### Which of the crystals of space group I-43m that contain sulfur has the density I want?

Using PBE in VASP, I searched 10 crystals of space group I-43m that contain sulfur for a density of 3.3 g/cm³, within 0.1 g/cm³, one calculation at a time. Here is the mean atomic mass of each candidate, known in advance:

| candidate | mean atomic mass (u) |
|---|---|
| Cd7S | 102.37 |
| ZnS | 48.72 |
| Sn4S | 101.38 |
| SiS4 | 31.27 |
| SnS4 | 49.39 |
| Al3S4I | 42.01 |
| Be3AgS4 | 32.89 |
| C4S | 16.02 |
| Mg4S | 25.86 |
| CdS | 72.23 |

Among crystals of space group I-43m that contain sulfur, earlier results suggest that a higher mean atomic mass mostly goes with a higher density. That gave me a way to choose.

I started with Cd7S, which gives 7.2 g/cm³. Since the value is too high, I chose Mg4S, with a mean atomic mass of 25.86 u, which is lower. The result is 1.8 g/cm³. By a straight line through the last two points, the target should lie at a mean atomic mass near 47.11 u. I chose ZnS (48.72 u) and got 3.1 g/cm³. The linear estimate from the last two results is a mean atomic mass of about 52.24 u. SnS4, with 49.39 u, is nearest among those left and gives 3.3 g/cm³. So this is the crystal the search was meant to find.